## Finding the number of layers that gives CdCl2 (R-3m) a chosen electron affinity

At which number of layers does the electron affinity of CdCl2 (R-3m) reach 4.27 eV, within 0.02 eV? Calculations with PBE+D3(BJ) in Quantum ESPRESSO 7.5 answer this. Only the settings 1, 2, 3 and 4 layers are available for runs.

The result of the first run, at 4 layers, is 4.38 eV.

The search began at the edge of the available settings, where the result came out too high. This leaves one direction open, and the run with 2 layers gives 4.26 eV. This is within the tolerance of the target, so the search ends after two runs.